Choice of a crystal among films with (100) faces that contain arsenic by ionisation energy

The task is to find, among 12 films with (100) faces that contain arsenic, one with an ionisation energy of 5.120 eV within 0.030 eV. Candidates are calculated one by one with HSE06 in VASP. All structures come from an earlier relaxation with PBE. Each candidate's band gap, as found in earlier calculations, appears in the table below.

```
candidate        crystal structure                    film  band gap (eV)
Al2GaAs2P(100)                Imm2                   8.0 Å            2.0
GaIn2SbAs2(100)               Imm2                   8.8 Å            1.5
K2PdAs2(100)                  Cmcm                  13.2 Å            1.1
Al5SbAsP3(100)                   –  8 Å, Sb at the surface            1.9
Al2AsP(100)                  P-4m2                  13.9 Å            1.6
Al5AsP4(100)                   I-4                   4.4 Å            1.4
TaAs(100)                   I4_1md                   3.5 Å            0.5
Ga3Sb2As(100)                 Imm2                   6.4 Å            0.8
AlGaInAs3(100)                Imm2                   4.2 Å            2.2
In3SbAsP(100)                 Imm2                  11.1 Å            1.0
GaAlAs2(100)                Pmn2_1                   8.1 Å            2.2
In2AsP(100)                 Pmn2_1                   8.6 Å            1.6
```

Earlier results for films with (100) faces that contain arsenic show that those with a larger band gap mostly have a higher ionisation energy. This guides the choice among the candidates.

Starting with AlGaInAs3(100), the result is 5.614 eV. Too high, so the search moves to a smaller band gap. The choice is Al5SbAsP3(100), with 1.9 eV, which gives 5.897 eV. Against the rule of thumb, Al5SbAsP3(100) moved the result away from the target. The band gap alone does not decide the outcome. To lower the result, a crystal with a smaller band gap is taken: GaIn2SbAs2(100) (1.5 eV). Its result is 5.227 eV. The last two results, joined by a straight line, call for a band gap near 1.4 eV. Among those left, Al5AsP4(100) (1.4 eV) is closest. It gives 5.906 eV. The rule of thumb fails for Al5AsP4(100), whose result moved away from the target. The band gap does not settle the matter alone. To lower the result, a crystal with a smaller band gap is taken: Ga3Sb2As(100) (0.8 eV). Its result is 5.118 eV. This is the crystal that was looked for, and the search stops here.